The thickness of a film with (110) faces is to be found at which NiMo (P4/mmm) has a density of states near the Fermi level of 1.247 states/eV per atom, within 0.010 states/eV per atom. Calculations are done with PBEsol in VASP. Calculations are possible at 5.5, 7.4, 9.2 and 11.1 Å and at no other setting.

At 7.4 Å, the first result is 1.062 states/eV per atom.

This is too low. With one run, the direction is not yet known, so a second run is made at 9.2 Å, giving 1.021 states/eV per atom.

The last step went the wrong way. On the other side, 5.5 Å gives 1.244 states/eV per atom.

The target is reached within the tolerance, and the search is stopped.